Step by step: setting the band gap of AlIn3N4 (Pm) with the biaxial strain in the (001) plane

Here we search for the biaxial strain in the (001) plane that gives AlIn3N4 (Pm) a band gap of 1.006 eV, to within 0.010 eV. The calculations are done with LAK, using VASP. Before these calculations, the crystal structures had been relaxed with r2SCAN. The settings available to us are limited to -3, -1.5, 0, +1.5 and +3 %, so the search has to stay within these values.

The first run, at -1.5 %, gives 1.082 eV.

This is too high. From one run alone we cannot tell which way to move, so a second run is made at +1.5 %. It gives 1.010 eV. This is close enough to the target of 1.006 eV, so the search ends after two runs.